**Finding the share of Ni replaced by Pd that gives NiPtSi2 (Pm) a target lattice parameter c**

The aim of this search is to find the share of Ni replaced by Pd at which the lattice parameter c of NiPtSi2 (Pm) reaches 11.896 Å, within 0.020 Å. Each run is a PBEsol calculation in VASP 6.6.1. The set of settings for which runs can be carried out is fixed to 0, 25, 50, 75 and 100 %.

The starting point is 0 %, and the result there is 11.589 Å.

Because the first run was made at an extreme setting and came out too low, every remaining choice lies on one side of it. The workflow therefore moves to 50 %, and this run returns 11.783 Å.

The last two results define a straight line that reaches the target at about 79 %. Since the closest setting available is 75 %, the next run uses it and gives 11.903 Å.

That is close enough to the target of 11.896 Å, and the search stops after three runs.